Search over pressure for Te2SO9 (Cmmm), target lattice parameter b 11.7037 Å within 0.0400 Å, using PBE in the unnamed code. Runs are possible only at 0, 4, 8 and 16 GPa.

At 0 GPa the result is 12.0375 Å. The value is too high. Since pressure usually shortens the lattice parameters, the next setting is 4 GPa, which gives 11.8920 Å. A straight line through the last two runs reaches the target near 9.2 GPa. The nearest available setting is 8 GPa, which gives 11.7689 Å. The last step helped but fell short, so 16 GPa is next, giving 11.5883 Å. No setting meets the target. The target of 11.7037 Å lies between the results for 8 GPa and 16 GPa, but neither is within tolerance. Closest is 8 GPa, with 11.7689 Å. A straight line between the two results reaches the target at about 10.9 GPa.